Using VASP with PBEsol, 8 films with (001) faces that contain sulfur are screened one at a time for an ionisation energy of 3.883 eV, within 0.070 eV.

From earlier calculations, the mean nearest-neighbour distance of each candidate is:

```json
[
  {"candidate": "Zr3Hf3S4O8(001)", "crystal structure": "–", "film": "8 Å, S at the surface", "mean nearest-neighbour distance (Å)": 2.155},
  {"candidate": "PtSnS(001)", "crystal structure": "P2_13", "film": "9.2 Å", "mean nearest-neighbour distance (Å)": 2.400},
  {"candidate": "RhSbS(001)", "crystal structure": "P2_13", "film": "12.0 Å", "mean nearest-neighbour distance (Å)": 2.400},
  {"candidate": "LiSbS2(001)", "crystal structure": "C2/c", "film": "5.5 Å", "mean nearest-neighbour distance (Å)": 2.435},
  {"candidate": "K3SbS4(001)", "crystal structure": "I-43m", "film": "15.3 Å", "mean nearest-neighbour distance (Å)": 2.647},
  {"candidate": "AlGaS3(001)", "crystal structure": "C2/m", "film": "20.3 Å", "mean nearest-neighbour distance (Å)": 2.273},
  {"candidate": "Ir2SbAsS2(001)", "crystal structure": "P2_1", "film": "11.8 Å", "mean nearest-neighbour distance (Å)": 2.367},
  {"candidate": "Na2S(001)", "crystal structure": "Pnma", "film": "12.5 Å", "mean nearest-neighbour distance (Å)": 2.714}
]
```

Earlier results for films with (001) faces that contain sulfur show that those with a larger mean nearest-neighbour distance mostly have a lower ionisation energy. This guides the choice of candidates.

Run 1: LiSbS2(001), with 4.744 eV. With the result too high, the search moves to K3SbS4(001), whose mean nearest-neighbour distance is 2.647 Å, a larger value. It yields 5.806 eV. The result for K3SbS4(001) moved away from the target, against the rule of thumb, so mean nearest-neighbour distance is not all that counts. The search continues. With the result too high, the search moves to Na2S(001), whose mean nearest-neighbour distance is 2.714 Å, a larger value. It yields 3.919 eV. Since this crystal fits, the search stops after three runs.